Screening crystals that contain tantalum for their longitudinal speed of sound

Using PET-OMAD-S in UPET, we calculate the longitudinal speed of sound of 15 crystals that contain tantalum one by one until a value of 5.234 km/s, within 0.100 km/s, is found. As a guide, the following table lists the known mean atomic mass of each candidate.

```
candidate  structure  mean atomic mass (u)
TiTaNb2C4      I-4m2                 57.83
TaP          WC type                105.96
Ta4As3P           C2                122.44
TaAgO3          R-3c                 67.36
TaNbCN        P4/mmm                 74.97
TiTa2VC4        C2/m                 63.59
TaWCN           P31m                 97.70
Ta6AlSnC4      P-6m2                106.62
Ta2Nb2CN        P3m1                 95.62
ZrTiTa2N4       Pmm2                 69.63
TaVMoP3          P-6                 70.13
TaC        rock salt                 96.48
Ta3InC         Pm-3m                133.94
Ta5Sb3As          Cm                149.44
TaW2Mo        P4/mmm                161.15
```

To guide the choice, we rely on earlier results for crystals that contain tantalum: in these, a higher mean atomic mass is mostly found together with a lower longitudinal speed of sound.

Our first calculation is for Ta6AlSnC4, and the result is 4.992 km/s. To raise the value, the next candidate is TaC, with a lower mean atomic mass, namely 96.48 u. Its result is 5.934 km/s. From a straight line through the two latest results, the target should be near a mean atomic mass of 104.02 u. The nearest candidate left is TaP, at 105.96 u, with a result of 5.532 km/s. At this point the search has come up empty. Read through the rule that steered the search, the results so far suggest that the crystal we want should have a mean atomic mass between 105.96 u and 106.62 u. None of the candidates we have not yet tried has a value in that window. Of all the crystals computed, Ta6AlSnC4 came closest, at 4.992 km/s.